**Finding the pressure at which CdAs2 (I4_122) reaches a given volume per atom**

The task is to determine at which pressure the volume per atom of CdAs2 (I4_122) comes to 25.2 Å³ within 0.1 Å³. Each run is a PET-MAD-S 1.6 calculation in UPET. In this exercise the calculations can be carried out only at the settings 0, 0.5, 1 and 1.5 GPa, so the answer must be chosen from among these values.

We begin at 0 GPa and obtain 25.6 Å³. At this stage the value is too high. It is known that pressure lowers the volume per atom, and so the setting 0.5 GPa should bring the value closer to the target. The run gives 25.3 Å³. So 0.5 GPa is the answer, with a value of 25.3 Å³, reached after two runs.